At which biaxial strain in the (0001) plane does the mean nearest-neighbour distance of LaLuSO2 (P3m1) reach 2.226 Å, within 0.001 Å? This is answered here by calculations with SevenNet-l3i5 in SevenNet 0.13.0. For reference, the available settings are -1.5, -0.75, 0, +0.75 and +1.5 %, and no others.

The first run, at +0.75 %, gives 2.238 Å. So far the result is too high, and stretching a crystal usually moves its atoms apart. The search therefore continues with −0.75 %, and the value becomes 2.230 Å. A straight line through the last two runs reaches the target at about −1.50 %. The nearest available setting is −1.5 %, which gives 2.226 Å. The value of 2.226 Å at −1.5 % is close enough to 2.226 Å, so the search ends here after three runs.